**Finding the biaxial strain in the (0001) plane that gives MgZnSeS (P3m1) a target volume per atom**

At which biaxial strain in the (0001) plane does the volume per atom of MgZnSeS (P3m1) come to 22.05 Å³, within 0.02 Å³? This is determined here with PBEsol calculations carried out in VASP 6.6.1. The calculations are possible at the settings -1.5, -1, -0.5 and 0 % and at no others.

Starting at 0 %, the calculation returns 22.47 Å³. So far the value is too high. Since stretching a crystal usually gives it more volume, the next setting should lie on the side that corrects this, and -1 % was chosen. It gave 22.18 Å³. A straight line through the last two results reaches the target at about -1.45 %. The nearest available setting is -1.5 %, which gives 22.04 Å³. With this result the target of 22.05 Å³ is met within the tolerance, and the search ends.

All runs described in this section appear in the following table, listed in the sequence in which they were made.

| strain (%) | volume per atom (Å³) |
|---|---|
| 0 | 22.47 |
| -1 | 22.18 |
| -1.5 | 22.04 |